Calculations in VASP with PBEsol are used here. They should find the biaxial strain in the (010) plane at which Zn4S3O (Cm) reaches a minimum direct gap of 0.541 eV, within 0.020 eV. Only a limited set of settings is available. It consists of -2.4, -1.2, 0, +1.2 and +2.4 %.

First try: -1.2 %. This gives 0.725 eV. Too high, then. With one run, the direction is not yet clear. We try +1.2 % next and get 0.554 eV. Close enough. The target of 0.541 eV is reached, and the search ends after two runs.